Target: an electron affinity of 4.907 eV ± 0.004 eV for Hf3TeSe5 (single layer). Setting varied: biaxial strain in its plane. Method: PBE in VASP. Runs are available only at -1.2, 0, +1.2 and +2.4 %.

The search starts at 0 %, where the value is 4.877 eV.

This is too low, and one run does not show which way to go, so a second run is made at +2.4 %. It gives 4.818 eV.

A linear estimate from the last two runs puts the target near -1.2 %. The closest setting available is -1.2 %, and it yields 4.907 eV.

The result matches the target of 4.907 eV within the tolerance, so the search stops after three runs.